# Finding the biaxial strain in the (001) plane that gives a target density for AgMo7 (C2/m)

Calculations with PET-OMat-S in UPET were used to find the biaxial strain in the (001) plane at which the density of AgMo7 (C2/m) is 10.035 g/cm³, within 0.020 g/cm³. Only -1, 0, +1 and +2 % can be run, and nothing in between.

First run, at 0 %: 10.142 g/cm³. The value so far is too high. Since stretching a crystal usually lowers its density, the next setting to try is +1 %, which gives 10.035 g/cm³. This meets the target within the tolerance. Total: two runs.